Determination of the biaxial strain in the (0001) plane at which SnS2 (CdI2 type) reaches a specified band gap

At which biaxial strain in the (0001) plane does the band gap of SnS2 (CdI2 type) come to 2.144 eV, to within 0.020 eV? Calculations with G0W0@LDA in ABINIT are used to answer this. The calculations start from structures that had already been relaxed at the PBE+D3(BJ) level. Calculations are available only at the following settings: -1.6, -0.8, 0, +0.8 and +1.6 %.

The search begins at 0 %, where the result is 2.036 eV. The result lies below the target. To establish the direction of the trend, a second run is performed at +0.8 %, with the result 1.929 eV.

A straight line through the last two runs reaches the target at about −0.81 %. The nearest available setting is −0.8 %, which gives 2.135 eV. This lies within the tolerance around the target of 2.144 eV, and the search ends after three runs.